# Screening crystals of space group P-4m2 that contain arsenic by shear modulus

To find which of 11 crystals of space group P-4m2 that contain arsenic reaches a shear modulus of 50.12 GPa (within 2.00 GPa), I calculated candidates one after the other using r2SCAN in VASP. From calculations done before, the volume per atom of each candidate is as follows:

```json
[
  {"candidate": "Al3CuAs2Te2", "volume per atom (Å³)": 25.0},
  {"candidate": "In2AsP", "volume per atom (Å³)": 27.1},
  {"candidate": "CdSnAs2", "volume per atom (Å³)": 28.4},
  {"candidate": "Th2AsPTe2", "volume per atom (Å³)": 27.1},
  {"candidate": "In4Sb3As", "volume per atom (Å³)": 33.5},
  {"candidate": "In2SbAs", "volume per atom (Å³)": 31.8},
  {"candidate": "InBAs2", "volume per atom (Å³)": 20.3},
  {"candidate": "In2AsN", "volume per atom (Å³)": 21.4},
  {"candidate": "Al2SbAs", "volume per atom (Å³)": 26.1},
  {"candidate": "AlBAs2", "volume per atom (Å³)": 18.1},
  {"candidate": "B2AsP", "volume per atom (Å³)": 12.6}
]
```

Among crystals of space group P-4m2 that contain arsenic, a larger volume per atom has mostly gone with a lower shear modulus in earlier results. That steered which candidate I picked next. I started with Th2AsPTe2, which gave 37.78 GPa. Since the result was too low, I moved to a crystal with a smaller volume per atom, Al3CuAs2Te2 (25.0 Å³), and got 33.67 GPa. The result for Al3CuAs2Te2 moved away from the target, against the rule of thumb, so the volume per atom is clearly not all that counts. To bring the value up, I chose In2AsN, with a smaller volume per atom of 21.4 Å³, and it gave 32.33 GPa. Contrary to the rule of thumb, In2AsN ended up further from the target, so other things besides the volume per atom matter too. To bring the value up, I chose AlBAs2, with a smaller volume per atom of 18.1 Å³, and it gave 68.34 GPa. A straight line through the last two results puts the target at a volume per atom of about 19.8 Å³. Of the candidates left, InBAs2 comes nearest (20.3 Å³), and it gave 48.97 GPa. That matches the target of 50.12 GPa, so the search among the crystals ended here after five runs.